## Search over strain along [110] under uniaxial stress for a target volume per atom in TaCo6W (P4/mmm)

At which strain along [110] under uniaxial stress does the volume per atom of TaCo6W (P4/mmm) come to 11.580 Å³, within 0.010 Å³? This is determined by calculations with PBE in VASP 6.6.1. No settings other than -3.6, -2.4, -1.2 and 0 % can be run.

A first run at -2.4 % gives a value of 11.652 Å³. Status: the value is too high. It is known that stretching a crystal usually gives it more volume. Setting -3.6 % lies on the side this indicates, and its result is 11.585 Å³. That meets the target of 11.580 Å³ within the set tolerance, so no further runs are needed.